### Tuning TaNb2N3 (P-3m1) to a set lattice parameter c through the pressure

Target: a lattice parameter c of 7.584 Å for TaNb2N3 (P-3m1), within 0.004 Å. The pressure is varied. Runs use r2SCAN in VASP. Runs are available only at 0, 2.5, 5, 7.5 and 10 GPa.

Starting at 0 GPa gives 7.622 Å.

The value is too high, and pressure usually shortens the lattice parameters. So 2.5 GPa comes next. It gives 7.601 Å.

The last two runs, joined by a straight line, point to about 4.5 GPa. The closest available setting is 5 GPa, which gives 7.582 Å.

This meets the target. At 5 GPa the value is 7.582 Å. The search took three runs.

For reference, the table repeats all runs in the order they were carried out.

| pressure (GPa) | c (Å) |
|---|---|
| 0 | 7.622 |
| 2.5 | 7.601 |
| 5 | 7.582 |